### Finding the biaxial strain in the (010) plane at which Si3Ge3N8 (C2) reaches a target minimum direct gap

At what biaxial strain in the (010) plane is the minimum direct gap of Si3Ge3N8 (C2) 2.75 eV, to within 0.01 eV? We find out with PBE calculations in GPAW 26.7.0. Runs are possible only at 0, +0.75, +1.5 and +2.25 %.

The first run, at +1.5 %, gives 2.58 eV.

The result falls short of the target. With one run the direction is unknown, so the next run uses 0 %, which gives 2.74 eV.

The result is close enough to the target of 2.75 eV. The search stops here.